# Search for a target formation energy among crystals of four elements

The formation energy of 11 crystals of four elements is calculated one candidate at a time, with SOGGA11 in VASP, until one comes within 0.0700 eV/atom of −1.7730 eV/atom.

Known values of the mean atomic mass for all candidates are given in the table.

```
candidate   structure  mean atomic mass (u)
Be2GeSnP4         I-4                  41.7
BaAlGaO4         P6_3                  42.6
CoNi2W2Si4       P3m1                  72.9
TaWSiC            R3m                 101.2
TiWSiC            R3m                  68.0
CaAlPO         P6_3mc                  28.5
Cd2SiSnP4         I-4                  61.9
HfWSiC            R3m                 100.6
CoPt2W2Si4       P3m1                 103.2
CaAlAsO        P6_3mc                  39.5
Cu2GeSnP4         I-4                  55.3
```

The choice was guided by a trend found in earlier results for crystals of four elements: where the mean atomic mass is higher, the formation energy is mostly higher as well.

1. The first calculation, for TiWSiC, yields a formation energy of −0.4565 eV/atom.
2. Since the result is too high, CaAlPO is chosen next for its lower mean atomic mass of 28.5 u. Its calculated value is −1.8355 eV/atom.

As the result lies within the tolerance, the search ended with this crystal.